## Selecting a crystal by minimum direct gap among crystals that contain gallium

We seek, among 12 crystals that contain gallium, one whose minimum direct gap is 1.58 eV within 0.05 eV, calculating the minimum direct gap of one candidate at a time with LDA in PySCF 2.15.1. All structures were first relaxed with PBE+D3(BJ). Candidates and their known mean atomic mass:

```
candidate          mean atomic mass (u)
YGaSe3 (P3m1)                     79.11
Ga2TeSe (P3m1)                    86.50
Ga4TeSeS2 (P3m1)                  68.70
GaS (P6_3/mmc)                    50.89
GaS (P6_3mc)                      50.89
Ga4TeSe2S (P3m1)                  74.56
Ga8Te2Se5S (P3m1)                 77.49
Ga2SeS (P-6m2)                    62.62
ScGaO3 (P3m1)                     32.54
Ga2SeS (P3m1)                     62.62
Ga4TeSe3 (P3m1)                   80.43
Ga3InSe4 (P3m1)                   79.98
```

The choice is guided by earlier results for crystals that contain gallium, in which those with a higher mean atomic mass mostly have a smaller minimum direct gap. Starting with Ga2SeS (P-6m2), the minimum direct gap comes out as 0.74 eV. The result falls short of the target. Next: ScGaO3, whose mean atomic mass is lower (32.54 u). Result: 1.57 eV. The result matches the target 1.58 eV, so this is the crystal looked for. The search stops after two runs.